For NbAs (I4_1md), the biaxial strain in the (110) plane is to be found at which the strain normal to the plane comes to −0.8 % ± 0.1 %. Each setting is calculated with HISS in the unnamed plane-wave code. We can perform runs at -2, -1, +1 and +2 %, but at no other settings.

A first calculation at −2 % returns 0.8 %. The present result is too high, and a crystal that is stretched in a plane usually gets thinner across it. This points to +1 % as the next setting. There the value comes out at −0.4 %. From the last two results a linear estimate of +2.0 % follows. The nearest available setting to this is +2 %, which gives −0.8 %. That is within the tolerance, and no further run is needed.